The aim is to find the strain along [111] under uniaxial stress at which Si (diamond) has a volume per atom of 20.571 Å³, to within 0.020 Å³. I use RPBE in SIESTA 5.4.2. Runs are available at -3, -2, -1 and 0 % and at no other settings.

I start at 0 % and obtain 20.846 Å³.
The value so far is too high. Since stretching a crystal usually gives it more volume, I moved to -2 %, which gives 20.563 Å³.
This meets the target within the tolerance, which ends the search after two runs.
I estimate by interpolation that exactly 20.571 Å³ corresponds to about -1.94 %.